Search over biaxial strain in the (001) plane for a chosen mean nearest-neighbour distance of TiSiO4 (Cmmm)

For TiSiO4 (Cmmm), the biaxial strain in the (001) plane is varied until the mean nearest-neighbour distance reaches 1.813 Å within 0.002 Å. Each run is a PBEsol calculation in GPAW. At present, the runs are limited to -2, -1, 0, +1 and +2 %.

Starting at 0 % gives a value of 1.831 Å. It is known that stretching a crystal usually moves its atoms apart. With the current value too high, the next setting is −2 %, and it gives 1.812 Å. This is within the tolerance, so the search ends here. By interpolation, the setting for exactly 1.813 Å is about −1.89 %.